Determination of the strain along [001] under uniaxial stress at which AlInAsP (Pmm2) attains a target minimum direct gap

For AlInAsP (Pmm2), the strain along [001] under uniaxial stress giving a minimum direct gap of 0.915 eV, with a tolerance of 0.010 eV, was searched for. The calculations were carried out at the PBEsol level using GPAW 26.7.0. Calculations can be performed only at the following settings: -1.5, 0, +1.5 and +3 %.

The search was started at 0 %. The result was 1.049 eV. The first value lies above the target. To establish which way to proceed, a second run was carried out at +1.5 %. The result was 0.984 eV.

The last two results, joined by a straight line, place the target at about +3.1 %. At +3 %, the nearest setting available, 0.909 eV was obtained. The tolerance is met, and the search is concluded with three runs in total.